This search looked for a volume per atom of 13.49 Å³, within 0.60 Å³, among 9 crystals of space group Pmm2. The volume per atom was computed candidate by candidate with LDA in CP2K. For all candidates, the mean atomic mass was known beforehand:

```
candidate  mean atomic mass (u)
Hg4TeSe3                  145.9
Ge2SnAs                    84.7
NiCu5Sn2                   76.7
Si3GeSnC3                  39.0
Al4As3P                    45.5
GaInSbP                    84.3
Cd4TeSe3                  101.8
Zn4TeSe3                   78.3
Al4SbAs3                   56.8
```

The choice of candidates followed a trend seen in earlier results for crystals of space group Pmm2: where the mean atomic mass was higher, the volume per atom was mostly larger as well.

For Zn4TeSe3, the first candidate, the result was 23.13 Å³.

The result lay above the target. The next candidate, Si3GeSnC3, had a lower mean atomic mass (39.0 u) and gave 13.42 Å³.

The match was found here, after two runs.